Among 8 crystals with the rock-salt structure, one with an elastic constant C12 of 29.1 GPa within 4.0 GPa is sought. PET-OMAD-S calculations in UPET 0.3.1, one candidate at a time.

Below are the mean nearest-neighbour distances of all candidates, as calculated earlier.

\begin{tabular}{lr}
\hline
candidate & mean nearest-neighbour distance (Å) \\
\hline
BN & 1.74 \\
TlCl & 3.17 \\
LuTe & 3.01 \\
LaS & 2.91 \\
LiH & 1.98 \\
AlAs & 2.62 \\
SrSe & 3.10 \\
InC & 2.39 \\
\hline
\end{tabular}

Among crystals with the rock-salt structure, those with a larger mean nearest-neighbour distance have mostly had a lower elastic constant C12 in earlier results, which guides the search.

The first candidate, AlAs, gives 40.6 GPa. Above the target, so a larger mean nearest-neighbour distance is tried next. LaS, at 2.91 Å, gives 52.2 GPa. Against the rule of thumb, the result for LaS moved away from the target. Mean nearest-neighbour distance alone does not decide it. Search continues. Since the value is too high, SrSe follows, with its larger mean nearest-neighbour distance of 3.10 Å. The result is 11.3 GPa. Linear estimate: mean nearest-neighbour distance of about 3.02 Å. Closest remaining candidate LuTe (3.01 Å) gives 26.3 GPa. Close enough to 29.1 GPa, so this is the crystal sought.